The task is to identify which of 11 crystals that contain aluminium has a minimum direct gap within 0.10 eV of 3.52 eV, calculating the minimum direct gap with optB88-vdW in CP2K for one candidate at a time. The geometries come from a prior relaxation with PBEsol. The mean atomic mass of each candidate is already known and listed below.

```
candidate   structure  mean atomic mass (u)
Sc3Al2BN6          Cm                    24
Al2O3            Pbcn                    20
ScAlN2            R3m                    25
Al5InP6          P31m                    36
Al2GaInBP5        R3m                    40
Al5Sb3As2       I-4m2                    65
YAl2N3          P-3m1                    31
ScAlN2           R-3m                    25
Al2InP3         I-4m2                    44
Al2GaBN4         P3m1                    24
GaAl3N4         P-4m2                    26
```

Earlier results for crystals that contain aluminium show that those with a higher mean atomic mass mostly have a smaller minimum direct gap. This guides the choice of candidates.

1. The first candidate is Al2InP3, with a minimum direct gap of 1.93 eV.
2. The result falls short of the target. Moving to a lower mean atomic mass, we take YAl2N3 (31 u), which gives 1.48 eV.
3. Against expectation, YAl2N3 moves the result away from the target. The mean atomic mass is therefore not the only factor, and further candidates follow. Since the value is below the target, the next candidate has a lower mean atomic mass: Al2O3 at 20 u, giving 5.61 eV.
4. Linear estimate from the last two results: a mean atomic mass of about 26 u. Nearest remaining candidate: GaAl3N4 (26 u). Result: 3.56 eV.

This crystal meets the target of 3.52 eV, and the search stops here.